## Target shear modulus within a group of crystals that contain gallium

Search over 10 crystals that contain gallium for a shear modulus of 36.07 GPa, within 2.00 GPa. Method: PET-OMAD-S. Program: UPET. One candidate per run.

The mean nearest-neighbour distance of each candidate is known from earlier calculations. The table lists them.

```
candidate    structure  mean nearest-neighbour distance (Å)
AlGa3Sb2As2       Pmm2                               2.5234
Ga2InBiSb2        P3m1                               2.6866
Ga3BiAs2         I-4m2                               2.5181
VGaC2           P6_3mc                               1.8992
LiAlGa        P6_3/mmc                               2.6643
LiGaO2            R-3m                               2.0364
GaInAs2          P-4m2                               2.5144
GaAuTe2           R-3m                               2.8634
Al3GaIn2N6          Cm                               1.9377
Al2GaInBAs5        R3m                               2.3645
```

For crystals that contain gallium, earlier results indicate that the shear modulus is mostly lower where the mean nearest-neighbour distance is larger. The search uses this to decide which candidate to try. Starting with Ga2InBiSb2 gives a shear modulus of 20.93 GPa. Too low, so the search moves to a smaller mean nearest-neighbour distance. Ga3BiAs2 has 2.5181 Å and gives 28.70 GPa. Linear estimate: a mean nearest-neighbour distance of about 2.3583 Å. Nearest remaining candidate: Al2GaInBAs5, with 2.3645 Å. Result: 35.29 GPa. This is the one that was looked for, with the target of 36.07 GPa met.